The task is to find out at which share of La replaced by Ce the formation energy of LaIr3 (R-3m) equals −0.611 eV/atom, within 0.004 eV/atom, using calculations with PET-OMat-S in UPET. Only the settings 0, 33.3, 66.7 and 100 % can be used for the runs, so we have to pick from this list.

The first run, at 0 %, gives −0.538 eV/atom.
Here is what we know so far: the first run used the end of the range, and its value is too high. The remaining settings all lie on one side of it. Trying 33.3 % next, we get −0.558 eV/atom.
The last step went the right way but not far enough, so we go further, to 100 %. This gives −0.609 eV/atom.
That is close enough to the target of −0.611 eV/atom, so the search stops here after three runs.

The runs described so far are gathered in the table below, from first to last.

| share replaced (%) | formation energy (eV/atom) |
|---|---|
| 0 | −0.538 |
| 33.3 | −0.558 |
| 100 | −0.609 |